The pressure at which the minimum direct gap of MgSe (rock salt) equals 3.946 eV, to within 0.030 eV, is found by calculations in VASP with r2SCAN. Runs can be carried out at 0, 1.5, 3, 4.5 and 6 GPa and at no other setting.

First run: 6 GPa, result 4.029 eV. The first run used a setting at one end of the range, and its value was too high. Only settings on one side remain, so the next run uses 3 GPa. It gives 3.752 eV. A straight line through the last two runs reaches the target at about 5.1 GPa. The nearest available setting is 4.5 GPa, which gives 3.893 eV. The search ends without a match. The neighbouring settings 4.5 GPa and 6 GPa give results on either side of 3.946 eV, and both lie outside the tolerance. The nearer of the two is 4.5 GPa (3.893 eV). Linear interpolation places the target at about 5.1 GPa.